**Which of the crystals of space group Cmmm has the desired formation energy?**

One at a time, 10 crystals of space group Cmmm are examined with PBEsol in VASP to find a crystal whose formation energy comes to -0.579 eV/atom, within 0.100 eV/atom. Each candidate's mean nearest-neighbour distance is known from earlier work of this kind and is shown in the following table.

```
candidate     mean nearest-neighbour distance (Å)
In3Ag                                        3.14
Ba2SrHf2TiO9                                 2.16
SrCaZr2O6                                    2.17
NbNF                                         2.04
MgPdF4                                       2.03
CoPd                                         2.52
AlIn3Pt2                                     2.65
Y2MgNiAg                                     2.78
FeNiPt2                                      2.62
NbWS4                                        2.38
```

For crystals of space group Cmmm, earlier work suggests a general tendency: where the mean nearest-neighbour distance is larger, the formation energy is mostly higher as well. The search makes use of this. Beginning with Y2MgNiAg, the formation energy is found to be -0.360 eV/atom. Since the value is too high, the next candidate should have a smaller mean nearest-neighbour distance. AlIn3Pt2, with 2.65 Å, gives -0.550 eV/atom. This is the crystal the search was meant to find, and it took two runs to reach it.